**Searching crystals of four elements for a wanted effective hole mass**

We are looking for a crystal among 11 crystals of four elements whose effective hole mass is 0.539 mₑ to within 0.090 mₑ. The effective hole mass is calculated for one candidate after another, using PBE in the unnamed code. For each candidate, the band gap is known from previous calculations. These values are collected here.

| candidate | structure | band gap (eV) |
|---|---|---|
| YSc2GaN4 | R3m | 0.6 |
| Zn2Pb2Te3Se | R3m | 0.8 |
| YScGaN3 | Imm2 | 1.0 |
| Y2ScInN4 | R-3m | 0.9 |
| Li4Ag4S3O | Imm2 | 1.3 |
| LuYTa2O8 | C2 | 4.1 |
| Zn3Be2Te3S2 | Cm | 0.5 |
| Mg2ZrSnS6 | R3 | 0.9 |
| Li3AlGa2O6 | C2/m | 4.3 |
| LuScSi2O7 | C2 | 4.6 |
| LuAlGa2O6 | R3 | 3.2 |

To choose among the candidates, we relied on a trend seen in earlier results for crystals of four elements: a larger band gap mostly goes with a larger effective hole mass. We start with LuAlGa2O6. Its effective hole mass is 2.586 mₑ. We need to bring the value down, so the next crystal should have a smaller band gap. We pick Zn3Be2Te3S2 (0.5 eV) and get 0.276 mₑ. A straight line through the last two results puts the target at a band gap of about 0.8 eV. Of the candidates left, Zn2Pb2Te3Se comes nearest, with 0.8 eV, and it gives 0.560 mₑ. That matches the target of 0.539 mₑ, and so this crystal is the one sought. The search took three runs in total.